I wanted one of 9 crystals that contain zirconium with a band gap of 4.77 eV, within 0.20 eV. The candidates were calculated one by one with G0W0@PBE in VASP. Structural relaxation was done separately, with PBEsol, before any of these values were calculated. These are the candidates, along with their mean atomic mass, which is already known:

| candidate | mean atomic mass (u) |
|---|---|
| SrZrO3 (R3m) | 45.37 |
| ZrTiPd2Sn2 (P-4m2) | 98.23 |
| ZrHfTi2O8 (Cm) | 41.12 |
| ZrGeO4 (P4/nbm) | 37.98 |
| ZrTiO4 (I4_1/a) | 33.85 |
| ZrHfTeO3 (Pmm2) | 74.22 |
| ScZr2AuO6 (Pmm2) | 52.04 |
| ZrO2 (Pca2_1) | 41.07 |
| CaZr2SnO6 (P4/mmm) | 43.72 |

For crystals that contain zirconium, earlier results suggest that those with a higher mean atomic mass mostly have a smaller band gap. That helps narrow down which candidate to try.

1. Starting with CaZr2SnO6, the calculated band gap is 3.53 eV.
2. Too low. Moving to a lower mean atomic mass, the next candidate is ZrTiO4 (33.85 u), which gives 4.89 eV.

This crystal fits 4.77 eV, which means the search is over after two runs.